Among 12 crystals of space group I-4, I search for a maximum zone-centre phonon frequency without LO shift of 321.51 cm⁻¹ within 20.00 cm⁻¹, using MACE-MPA-0+D3(BJ) in MACE for one candidate after another. From earlier calculations, I already have the bulk modulus for every candidate:

| candidate | bulk modulus (GPa) |
|---|---|
| Cu2HgSiSe4 | 65 |
| Al2CuAgSe4 | 65 |
| ErYV2O8 | 146 |
| CdCu2GeTe4 | 48 |
| Mg4NbAlO8 | 86 |
| Zr2HfSiO8 | 214 |
| NaLaAu4O8 | 82 |
| Ba2SiGeN4 | 114 |
| Ca2SiGeN4 | 132 |
| SiGeSn2O8 | 210 |
| GaTlCu2S4 | 72 |
| Al4GaAs5 | 87 |

In earlier results for crystals of space group I-4, the maximum zone-centre phonon frequency without LO shift mostly rises with the bulk modulus, so a higher bulk modulus points to a higher maximum zone-centre phonon frequency without LO shift. I picked candidates on that basis.

1. SiGeSn2O8 comes first, and its maximum zone-centre phonon frequency without LO shift is 838.67 cm⁻¹.
2. Since the value is above the target, I choose Al4GaAs5, whose bulk modulus is lower at 87 GPa. Its result is 342.87 cm⁻¹.
3. From a straight line through the last two points, the target should lie at a bulk modulus of about 82 GPa. Among the remaining crystals, NaLaAu4O8 at 82 GPa is closest. It gives 599.97 cm⁻¹.
4. Contrary to the rule of thumb, NaLaAu4O8 took the value further from the target. The bulk modulus clearly does not decide everything, and I go on. Since the value is above the target, I choose CdCu2GeTe4, whose bulk modulus is lower at 48 GPa. Its result is 193.46 cm⁻¹.
5. That is too low, so I take a crystal with a higher bulk modulus next: GaTlCu2S4, with 72 GPa. It gives 318.60 cm⁻¹.

With this result, the search is complete. This is the crystal I was after.